Screening crystals that contain silicon for a target band gap

Which of 11 crystals that contain silicon has a band gap of 4.0 eV, within 0.2 eV? The candidates are calculated one by one with PW91 in GPAW 26.7.0. Prior to these calculations, all structures were relaxed with PBEsol. For all candidates, the mean atomic mass is available beforehand. The values are as follows.

\begin{tabular}{lr}
\hline
candidate & mean atomic mass (u) \\
\hline
CoNiIrSi6 (I4mm) & 53.2 \\
Si5Ge4SnC2 (Pm) & 47.8 \\
Ir3RuSi8 (Cmmm) & 75.2 \\
SiSe2 (I-42d) & 62.0 \\
WSi2 (I4/mmm) & 80.0 \\
CoPtSi4 (I4\_1/amd) & 61.1 \\
Mg2Si (antifluorite) & 25.6 \\
CdSiO3 (C2/m) & 37.7 \\
Si3GeO8 (P321) & 23.7 \\
Al2SiO5 (Pnnm) & 20.3 \\
ScInSi2O7 (C2) & 29.8 \\
\hline
\end{tabular}

For crystals that contain silicon, earlier results indicate that the band gap is mostly smaller where the mean atomic mass is higher. The choice of the next candidate follows this.

1. The first crystal calculated is Al2SiO5, with the result 5.0 eV.
2. Since the value is too high, a candidate with a higher mean atomic mass follows, namely ScInSi2O7 with 29.8 u. The calculation gives 3.7 eV.
3. A straight line through the last two results puts the target at a mean atomic mass of about 27.6 u. Mg2Si comes nearest among those left, at 25.6 u. It gives 0.2 eV.
4. Contrary to expectation from the rule of thumb, the result for Mg2Si moved away from the target. The mean atomic mass is thus only a partial guide, and the search goes on. Since the value is too low, a candidate with a lower mean atomic mass follows, namely Si3GeO8 with 23.7 u. The calculation gives 3.9 eV.

This crystal is therefore the one sought, and the search ends.